# Which of the crystals of two elements reaches the wanted effective hole mass

Among 13 crystals of two elements, which has an effective hole mass of 0.87 mₑ, within 0.08 mₑ? To find out, we calculated the effective hole mass of one candidate at a time with SCAN in GPAW.

For each candidate, the band gap is already known from earlier calculations, as listed below.

| candidate | structure | band gap (eV) |
|---|---|---|
| Si3Ge | P3m1 | 0.610 |
| KI | CsCl type | 4.041 |
| BP | wurtzite | 1.251 |
| SrF2 | fluorite | 7.509 |
| MgO | wurtzite | 4.204 |
| CsI | CsCl type | 4.476 |
| NaBr | rock salt | 4.989 |
| RbN3 | P4/mmm | 4.261 |
| RbI | CsCl type | 4.115 |
| GeC | zinc blende | 1.884 |
| CO2 | P4_12_12 | 7.492 |
| SiGe | zinc blende | 0.783 |
| InF | rock salt | 1.136 |

Earlier results for crystals of two elements show that those with a larger band gap mostly have a larger effective hole mass. We use this to guide the choice of candidates.

The first candidate is SrF2, whose effective hole mass comes out as 2.25 mₑ. Since the result is too high, we moved to a smaller band gap and calculated GeC (1.884 eV), obtaining 0.32 mₑ. From the last two results, a straight line suggests a band gap of about 3.487 eV. The nearest candidate still available is KI, with 4.041 eV, and its result is 0.83 mₑ. With this result, the crystal is identified after three runs.